We search for the biaxial strain in the (110) plane at which the volume per atom of Sr2TaAlO6 (P4/mmm) reaches 12.19 Å³ within 0.02 Å³, using r2SCAN calculations in VASP 6.6.1. The available settings are limited to -0.75, 0, +0.75 and +1.5 %.

At 0 %, the first calculation yields 12.08 Å³. We know that stretching a crystal usually gives it more volume. As the present value is too low, the search continues with +1.5 % and obtains 12.33 Å³.

A straight line through the last two runs reaches the target at about +0.66 %. The nearest available setting is +0.75 %, which gives 12.20 Å³. This meets the target: at +0.75 %, the value is 12.20 Å³, after three runs in total.